### Picking a crystal by its elastic constant C33 from crystals of three elements

Among 14 crystals of three elements, which one has an elastic constant C33 of 158.5 GPa, within 8.0 GPa? I find out with CHGNet 0.3.0 calculations in the chgnet package, one crystal at a time. The table below lists the mean nearest-neighbour distance of each candidate, taken from earlier calculations.

| candidate | structure | mean nearest-neighbour distance (Å) |
|---|---|---|
| FeSbO3 | R3c | 2.02 |
| CrSO6 | P4/mmm | 1.68 |
| ZnGeP2 | I-42d | 2.37 |
| AlFeO3 | R3c | 1.91 |
| TiVO4 | I-4m2 | 1.94 |
| LiNbO3 | R-3 | 1.96 |
| HgCdSe2 | P-4m2 | 2.69 |
| CrIn6O12 | R-3 | 2.03 |
| LiNbO3 | R3c | 1.94 |
| SrCuO2 | P4/mmm | 2.14 |
| ZnGeN2 | P3m1 | 1.89 |
| HfGeO4 | R-3m | 2.13 |
| Hg2SeS | P-4m2 | 2.63 |
| Mn3SO6 | R-3 | 1.86 |

For crystals of three elements, a larger mean nearest-neighbour distance has mostly gone with a lower elastic constant C33 in earlier results, and this guides my choice.

1. Starting with HgCdSe2, I find 45.3 GPa.
2. I need a higher value, so I go to a crystal with a smaller mean nearest-neighbour distance. For ZnGeP2, with 2.37 Å, I get 58.0 GPa.
3. Too low. The next candidate should have a smaller mean nearest-neighbour distance, so I pick CrIn6O12 (2.03 Å), which gives 161.6 GPa.

This is the crystal I was looking for, so the search ends after three runs.